## Finding the share of S replaced by Se that gives Cd2TeS (P3m1) the wanted mean nearest-neighbour distance

Which share of S replaced by Se gives Cd2TeS (P3m1) a mean nearest-neighbour distance of 2.6856 Å, within 0.0040 Å? Calculations with PET-OMat-S in UPET settle this. We can run the calculations only at 0, 33.3, 66.7 and 100 %.

Starting at 100 %, we obtain 2.7352 Å. We begin at the edge of the range and get a value that is too high. This leaves one direction open, so we continue with 33.3 % and obtain 2.6669 Å.

A straight line through the last two runs reaches the target at about 52 %. The nearest available setting is 66.7 %, which gives 2.6872 Å. This meets the target of 2.6856 Å within the tolerance, which ends the search after three runs.